## Target minimum direct gap for GeSe (Pnma): search over number of layers

The search looks for the number of layers that brings the minimum direct gap of GeSe (Pnma) to 0.971 eV within 0.010 eV, using PBE calculations in VASP. All calculations use structures relaxed earlier with rev-vdW-DF2. Each run must use one of the following settings: 1, 2, 3 and 5 layers.

The first run, at 3 layers, gives 0.891 eV. This is too low, and one run does not show which way to go, so a second run is made at 1 layer. It gives 1.110 eV. With the target between the results at 1 layer and 3 layers, the run at 2 layers gives 0.968 eV. This is within the tolerance, so the search ends.